We look for a crystal with a refractive index of 1.759, within 0.020, among 8 crystals that contain magnesium. Each candidate is calculated separately with PBE, using VASP 6.6.1.

Previous calculations supply the band gap of all candidates, as shown in the table below.

```
candidate            band gap (eV)
Mg3ZnS4 (P-43m)                2.9
Mg4Te3Se (P-43m)               2.1
MgF2 (rutile)                  6.9
Mg5ZnO6 (P2/m)                 3.4
MgTiO3 (R3m)                   2.3
MgSe (R3m)                     2.5
MgSc4ZnN4F4 (F-43m)            1.8
MgAl2O4 (spinel)               5.1
```

The search is guided by a trend seen in earlier results for crystals that contain magnesium, where a larger band gap mostly comes with a lower refractive index.

We begin with Mg5ZnO6, for which the calculation gives 1.859. As the result exceeds the target, we turn to a crystal with a larger band gap, namely MgAl2O4 (5.1 eV), which yields 1.752. Its result matches the target of 1.759 within the tolerance, so the search stops after two runs with this crystal.